## Setting the biaxial strain in the (0001) plane to match a wanted mean nearest-neighbour distance for CrNiAs (P-62m)

We want to find the biaxial strain in the (0001) plane at which CrNiAs (P-62m) has a mean nearest-neighbour distance of 2.34 Å, give or take 0.01 Å. The runs use MACE-MPA-0 in MACE. You can choose from -3.6, -2.4, -1.2 and 0 %. Other settings cannot be run.

Our first setting is 0 %, which gives 2.40 Å. Running −2.4 % next gives 2.37 Å. This setting was chosen because the value was too high and stretching a crystal usually moves its atoms apart. We keep going the same way, now to −3.6 %, since the last step did not reach the target. The result is 2.35 Å. This is within the tolerance of the target, so the search stops here.